### Searching among crystals that contain nitrogen for a chosen density

This search asks which of 12 crystals that contain nitrogen reaches a density of 6.1 g/cm³, with a tolerance of 0.3 g/cm³. The calculations use PET-MAD-S 1.6 in UPET 0.3.1 and treat the candidates one by one.

We already know the mean atomic mass for all candidates, and it is listed below.

```
candidate      structure  mean atomic mass (u)
Al2Ga3InAs4N2         Cm                  58.8
Hf2Ti2CN3             Cm                  63.3
Hf2TiNbN2           Amm2                  87.6
Nb2W2CN             P4mm                  96.6
Zr4Hf2CN5           C2/m                  67.0
Zn2InN              Cmcm                  64.9
Y2ScInN4              Cm                  49.2
In4AsPN2           P-42m                  74.1
TaNbN               P3m1                  96.0
AlGaPN              Pmm2                  35.4
ZrHf3N4             R-3m                  85.3
MgSn3C4N8           R-3m                  33.8
```

For crystals that contain nitrogen, earlier results suggest that a higher mean atomic mass usually goes together with a higher density. This gives us a useful hint about which candidate to try next. To get started, we calculate ZrHf3N4 and obtain 12.0 g/cm³. This is too high, so we next try a crystal with a lower mean atomic mass: AlGaPN, whose mean atomic mass is 35.4 u. It gives 3.9 g/cm³. Estimate by straight line: mean atomic mass ≈ 49.0 u. Next Y2ScInN4 (49.2 u): 6.1 g/cm³. With this result we have found the crystal we were after, and no further calculations are needed. In total, the search for 6.1 g/cm³ took three runs.